## Screening films with (110) faces that contain platinum by work function

The aim is to find, among 10 films with (110) faces that contain platinum, one with a work function of 4.84 eV ± 0.07 eV. Candidates are calculated one by one with r2SCAN in VASP. Earlier calculations provide the mean nearest-neighbour distance for all candidates. They are listed here.

```json
[
  {"candidate": "ZnCdPt2(110)", "crystal structure": "P4/mmm", "film": "6.1 Å", "mean nearest-neighbour distance (Å)": 2.654},
  {"candidate": "MnPt(110)", "crystal structure": "P4/mmm", "film": "10.1 Å", "mean nearest-neighbour distance (Å)": 2.671},
  {"candidate": "Cu2AgPt(110)", "crystal structure": "Pmm2", "film": "8.8 Å", "mean nearest-neighbour distance (Å)": 2.588},
  {"candidate": "YPtSb(110)", "crystal structure": "half-Heusler", "film": "11.5 Å", "mean nearest-neighbour distance (Å)": 2.772},
  {"candidate": "NiPtRu2(110)", "crystal structure": "Pmmm", "film": "6.5 Å", "mean nearest-neighbour distance (Å)": 2.516},
  {"candidate": "AlPt(110)", "crystal structure": "CsCl type", "film": "6.5 Å", "mean nearest-neighbour distance (Å)": 2.601},
  {"candidate": "PdPt(110)", "crystal structure": "P4/mmm", "film": "5.8 Å", "mean nearest-neighbour distance (Å)": 2.718},
  {"candidate": "PtRu(110)", "crystal structure": "P4/mmm", "film": "9.5 Å", "mean nearest-neighbour distance (Å)": 2.646},
  {"candidate": "LiSc2Pt(110)", "crystal structure": "Heusler", "film": "6.9 Å", "mean nearest-neighbour distance (Å)": 2.797},
  {"candidate": "LiLu2Pt(110)", "crystal structure": "Heusler", "film": "9.6 Å", "mean nearest-neighbour distance (Å)": 2.905}
]
```

The choice is guided by earlier results for films with (110) faces that contain platinum. In these, the work function is mostly smaller where the mean nearest-neighbour distance is larger. The first candidate is YPtSb(110). Its work function comes out at 3.61 eV. Too low. Next is AlPt(110), whose mean nearest-neighbour distance is smaller at 2.601 Å. The result is 4.86 eV. This crystal is the one that was looked for.